### Effect of share of S replaced by Se on the formation energy of Sb2S3 (single layer)

Sought here is the share of S replaced by Se at which Sb2S3 (single layer) attains a formation energy of −0.2238 eV/atom, within 0.0010 eV/atom, as calculated with PBEsol in VASP. For this search, the permitted settings are 0, 16.7, 66.7, 83.3 and 100 % and no others.

The search begins at 83.3 %, which gives −0.2219 eV/atom. Too high so far. A single run cannot show the direction, so the next run is at 100 %, which gives −0.2127 eV/atom.

Since the last step moved away from the target, the search turns to 16.7 % on the other side, which gives −0.2407 eV/atom. From a linear estimate through the last two runs, the target lies at about 67 %. The closest setting, 66.7 %, gives −0.2243 eV/atom. The target is reached at 66.7 %, with −0.2243 eV/atom.